Finding the biaxial strain in the (001) plane that gives Cd4TeSe2S (Pm) the wanted mean nearest-neighbour distance

This search looks for the biaxial strain in the (001) plane at which the mean nearest-neighbour distance of Cd4TeSe2S (Pm) equals 2.5785 Å, with a tolerance of 0.0010 Å. The calculations are done with LDA in CP2K 2026.2. Runs can be performed at -2, -1, 0, +1 and +2 % and at no other settings.

At 0 %, the starting point, the result is 2.5847 Å. So far the result is too high. It is known that stretching a crystal usually moves its atoms apart. The search therefore moves to -2 %, which gives 2.5721 Å.

A linear estimate from the last two results puts the target near -1.0 %. The closest setting available, -1 %, gives 2.5780 Å. With the target at 2.5785 Å, the result falls within the tolerance. The search therefore stops.